# How to find the shear strain between [001] and [010] that gives Si5GeN8 (Cc) a wanted minimum direct gap

We want to find the shear strain between [001] and [010] at which Si5GeN8 (Cc) has a minimum direct gap of 4.703 eV, allowing 0.005 eV either way. Each run is a calculation with r2SCAN in VASP. The geometry of each crystal comes from an earlier relaxation with PBEsol, a separate method. Runs are available at 0, +2.25, +4.5 and +6.75 % and at no other settings.

To begin, we try 0 %. The result is 4.751 eV. The value from the first run, made at the end of the range, is too high. The remaining settings all lie on one side, so +4.5 % comes next. It yields 4.706 eV. This lies within the tolerance, so we are done.